Finding the pressure at which VSi2B (R3m) reaches a target lattice parameter a

Using UPET with PET-OMat-S, we search for the pressure that gives VSi2B (R3m) a lattice parameter a of 2.945 Å, accepting any result within 0.003 Å of this value. The setup permits computations at 0, 2, 4 and 8 GPa, and no further settings are included in the series.

The search opens with a run at 0 GPa, which gives 3.015 Å.

As the current result is too high and pressure usually shortens the lattice parameters, the search continues on the side this indicates, with 4 GPa. That run gives 2.979 Å.

A linear estimate based on the two latest runs puts the target near 7.8 GPa. Running at 8 GPa, the nearest available setting, we obtain 2.946 Å.

With this value inside the tolerance, the search is complete after three runs.